Among 11 crystals that contain tin, we look for one with a Young's modulus of 85.39 GPa, within 6.00 GPa. We calculate candidates one by one with LDA in CP2K 2026.2.

The next table collects the formation energy for each candidate, as found in earlier calculations.

\begin{tabular}{lrr}
\hline
candidate & structure & formation energy (eV/atom) \\
\hline
Si4GeSn3 & Cm & 0.17 \\
SnC & wurtzite & 0.83 \\
Si4GeSnC2 & I-4 & 0.24 \\
Ge3Sn5 & P-43m & 0.05 \\
SnPb3Te3Se & P4/mmm & -0.36 \\
SiGe4Sn3 & P-43m & 0.06 \\
ZrSnSe4 & P2/m & -0.79 \\
Si3Sn5 & P-43m & 0.13 \\
Sn4TeSe2S & Pmmm & -0.36 \\
SnSb2Te2Se2 & R3m & -0.21 \\
Sn3Se2S & Immm & -0.41 \\
\hline
\end{tabular}

The choice follows a trend seen in earlier results for crystals that contain tin. Those with a higher formation energy mostly have a higher Young's modulus.

The first candidate is SnSb2Te2Se2. It gives 67.52 GPa.

That is too low, so we turn to a crystal with a higher formation energy: Ge3Sn5, with 0.05 eV/atom. It gives 82.65 GPa.

We find our crystal in Ge3Sn5, with 82.65 GPa, after two runs.